We look among 11 crystals of space group R-3m that contain platinum for an elastic constant C11 of 329.0 GPa, within 10.0 GPa. The elastic constant C11 is computed for a single candidate at a time, using SevenNet-l3i5 in SevenNet. Earlier calculations supply one number per candidate: its formation energy. The table gives these numbers.

```
candidate,formation energy (eV/atom)
Mg2Pt3O8,-1.1619
FeNi2Pt,0.0272
Cd2AuPtGe2,-0.2299
CoPtSi4,-0.4942
FeNi4Pt2,0.0641
HgPt6Sn,-0.1026
CoNi6Pt,0.0516
Zn2AuPtGe2,-0.2673
AuPt,0.0272
AuHg2PtGe2,-0.0790
CoPtSi2Ge2,-0.3425
```

Earlier results for crystals of space group R-3m that contain platinum show a pattern. Those with a higher formation energy mostly have a higher elastic constant C11. This guides the choice of the next candidate.

1. FeNi4Pt2 comes first. It gives 372.4 GPa.
2. That is too high. So the next crystal should have a lower formation energy. We pick AuHg2PtGe2, with -0.0790 eV/atom. It gives 60.8 GPa.
3. A linear estimate points to a formation energy near 0.0442 eV/atom. The nearest remaining candidate is CoNi6Pt, with 0.0516 eV/atom. Its result is 325.0 GPa.

This crystal is the one that was sought, and the search stops.